The volume per atom of Hf3Ni2Si3 (Cmcm) should reach 14.41 Å³, within 0.03 Å³. The biaxial strain in the (001) plane needed for this is found by PBEsol calculations in VASP. Only the settings -3, -2, -1 and 0 % are accessible to the calculations.

The first run, at 0 %, gives 14.85 Å³. The value so far is too high. Since stretching a crystal usually gives it more volume, the next setting is −2 %, which gives 14.47 Å³. The last step went the right way but not far enough, so −3 % is next. It gives 14.31 Å³. The target of 14.41 Å³ lies between the results for −3 % and −2 %, which are neighbouring settings, yet neither result is within tolerance. The search ends without a match. The nearest result, 14.47 Å³, comes from −2 %. Linear interpolation places the target at about −2.4 %.